### Minimum direct gap across crystals of space group P-4m2: locating a wanted value

Among 10 crystals of space group P-4m2, we want one with a minimum direct gap of 4.031 eV, give or take 0.100 eV. The calculations use HSE06@PBE in GPAW and treat one candidate per run. The crystal structures were relaxed beforehand with PBE, a different method from the one used for these values.

To guide the choice, here is the mean atomic mass of every candidate, known before the search.

| candidate | mean atomic mass (u) |
|---|---|
| GaAlAs2 | 61.64 |
| CdZnS2 | 60.48 |
| Al2SbAs | 62.66 |
| YNbO4 | 40.97 |
| Zr3HfO8 | 48.35 |
| Cs2Ge2Br3Cl3 | 75.71 |
| Zr3HfSe8 | 90.33 |
| HfSiO4 | 45.10 |
| Ba2Zr2N3F3 | 55.61 |
| Zr3HfS8 | 59.05 |

In earlier results for crystals of space group P-4m2, the minimum direct gap has mostly been smaller where the mean atomic mass is higher, so the mean atomic mass serves as a guide for picking candidates.

1. First up is CdZnS2, with a result of 2.340 eV.
2. The result is below the target. We move to a crystal with a lower mean atomic mass, HfSiO4 at 45.10 u, and obtain 3.899 eV.
3. A straight line through the last two results puts the target at a mean atomic mass of about 43.80 u. Of the candidates left, YNbO4 comes nearest (40.97 u), and it gives 4.046 eV.

This crystal therefore meets the target of 4.031 eV, and the search is complete after three runs.